Finding the pressure at which Ti (bcc) reaches a wanted Fermi velocity

Using Quantum ESPRESSO with PBE, we search for the pressure at which the Fermi velocity of Ti (bcc) equals 2.949 ×10⁵ m/s, allowing 0.030 ×10⁵ m/s. Runs can be performed at 0, 5, 10 and 20 GPa, but not at any intermediate setting.

At 5 GPa, the first result is 3.097 ×10⁵ m/s.

Too high so far. To see which way to move, we add a run at 0 GPa, giving 2.960 ×10⁵ m/s.

That result meets the target of 2.949 ×10⁵ m/s within the tolerance, and we stop after two runs.